Task: find the pressure that brings the minimum direct gap of AlSb (zinc blende) to 2.405 eV. The result may deviate by 0.020 eV. We compute with G0W0@PBE in VASP. A separate relaxation with PBEsol gave the crystal structures. The available settings are 0, 0.5, 1 and 2 GPa. No others can be used.

We start at 0 GPa. The result is 2.339 eV. An extreme setting was tried first. The value there is too low. Only one direction is left open. Setting 0.5 GPa is run next. It yields 2.418 eV. This is close enough. The search is complete after two runs.